### Finding the share of Te replaced by S that gives Hg4Te3Se (Pmm2) a chosen lattice parameter b

The question is which share of Te replaced by S brings the lattice parameter b of Hg4Te3Se (Pmm2) to 8.72 Å, within 0.05 Å. Calculations with LDA in CP2K 2026.2 answer it. Runs are possible only at 0, 33.3, 66.7 and 100 %.

First setting: 66.7 %. Result: 8.57 Å.

That is too low. The direction is not yet clear, so a second run follows at 0 %. It gives 9.04 Å.

The linear estimate from the last two runs is about 45 %. The closest setting on offer is 33.3 %. The result is 8.81 Å.

The search ends without a match. The target of 8.72 Å lies between the results for 33.3 % and 66.7 %. Both results fall outside the tolerance. 33.3 % comes closest, with 8.81 Å. Linear interpolation puts the target at about 46 %.